There are 13 candidates, all of them crystals of space group P-6m2. We want one with an elastic constant C11 of 507 GPa, accurate to 20 GPa. The calculations use PET-OMAD-S, run in UPET 0.3.1. We already know the mean nearest-neighbour distance for every candidate from earlier calculations. They are collected in the following table.

\begin{tabular}{lr}
\hline
candidate & mean nearest-neighbour distance (Å) \\
\hline
AgAu2Sn & 2.7487 \\
TiNbAlC & 2.3037 \\
TiAlWC & 2.2693 \\
CuSn4As3 & 2.7012 \\
TiWSi2 & 2.5712 \\
La2Be3P4 & 2.2866 \\
Sc3Hf & 3.1201 \\
W3MoN4 & 2.1742 \\
NbMoN2 & 2.1808 \\
NiRh3 & 2.5736 \\
Ga2CuSiN4 & 1.8866 \\
Ta2NbN3 & 2.2096 \\
HfTaN2 & 2.2047 \\
\hline
\end{tabular}

For crystals of space group P-6m2, earlier results link the mean nearest-neighbour distance to the elastic constant C11. A larger mean nearest-neighbour distance mostly comes with a lower elastic constant C11. The search follows this trend.

First we take TiWSi2. Its elastic constant C11 is 201 GPa.

The result falls short of the target. The next candidate should have a smaller mean nearest-neighbour distance. We take W3MoN4, whose mean nearest-neighbour distance is 2.1742 Å, and obtain 528 GPa.

A linear estimate from the last two results suggests a mean nearest-neighbour distance of about 2.1997 Å. Among those left, HfTaN2 is nearest, at 2.2047 Å. Its result is 494 GPa.

That is close enough to 507 GPa. This crystal is our answer.